We searched for the thickness of a film with (11-20) faces that brings the band gap of MgZnSe2 (P3m1) to 2.39 eV within 0.03 eV, calculating each setting with revPBE+D3 in GPAW 26.7.0. The crystal structures had been relaxed beforehand with PBE. The available runs are restricted to 4.1, 6.2, 8.3 and 10.4 Å, and intermediate settings were not computed.

A first calculation at 4.1 Å yields 3.03 eV.

With the first run at an extreme setting giving too high a value, there was only one way to go, and 8.3 Å was run next, giving 2.38 eV.

This lies within the tolerance around the target of 2.39 eV, so the search ends after two runs.